### Finding a crystal with a given band gap among crystals of three elements

Goal: a band gap of 4.345 eV, within 0.100 eV. Candidates: 10 crystals of three elements. Method: HSE06 in VASP 6.6.1, one candidate per run. Before these calculations, the structures were relaxed with PBEsol.

Each candidate's mean atomic mass is known in advance. It is given below.

| candidate | mean atomic mass (u) |
|---|---|
| TiC2O6 (C222) | 18.7 |
| Cs2TiF6 (P-3m1) | 47.5 |
| PdPtBr4 (Pc) | 103.5 |
| PbTiO3 (Amm2) | 60.6 |
| NaTaO3 (P4/mbm) | 50.4 |
| LaAlHg2 (Heusler) | 141.8 |
| K2PtH4 (I4/mmm) | 39.6 |
| Cd3Pb5O8 (Imm2) | 93.8 |
| B3P2N (Imm2) | 18.1 |
| Zn2CdS3 (P3m1) | 56.6 |

Among crystals of three elements, earlier results link mean atomic mass and band gap. A higher mean atomic mass mostly means a smaller band gap. We pick candidates on that basis.

Start with PbTiO3. The result is 3.036 eV.

Too low. Next is K2PtH4, whose mean atomic mass is lower (39.6 u). The result is 3.795 eV.

A linear estimate from the last two results gives a mean atomic mass of about 24.4 u. The closest remaining candidate is TiC2O6 (18.7 u). Its result is 4.319 eV.

So this is the crystal we wanted. It meets 4.345 eV.